What we want is the pressure at which HfPdSi (Pnma) has a lattice parameter b of 3.8205 Å, give or take 0.0050 Å. To find it, we run PET-MAD-S 1.6+D3(BJ) calculations in UPET. Our options for the calculation are 0, 5, 10 and 15 GPa. Any answer has to be one of these.

We start at 0 GPa and get 3.8538 Å. We are too high at this point. The physics helps here: pressure usually shortens the lattice parameters. So we move to 10 GPa, and that gives 3.7851 Å. A linear estimate from the last two runs points to about 4.8 GPa. Taking the nearest available setting, 5 GPa, we get 3.8174 Å. So we are within the tolerance of the target and can stop here.